## Pressure as a route to a target lattice parameter c in In3Ag2Au3Pd4 (P-3m1)

To find the pressure that brings the lattice parameter c of In3Ag2Au3Pd4 (P-3m1) to 10.96 Å within 0.01 Å, runs with PBEsol in VASP are made at several settings. Runs could be performed at 0, 3, 6, 9 and 12 GPa and at no other settings.

To begin with, a run at 0 GPa gives 11.23 Å. Here the value was too high, and pressure usually shortens the lattice parameters. The next setting chosen on that basis was 3 GPa, giving 11.15 Å.

Drawing a straight line through the last two results puts the target near 10.1 GPa, so the next run is at 9 GPa, the closest setting available. It gives 11.02 Å. On a straight line through the two latest results, the target falls at about 11.8 GPa, and the run at 12 GPa, the nearest available setting, gives 10.96 Å. The target is reached at 12 GPa, which gives 10.96 Å.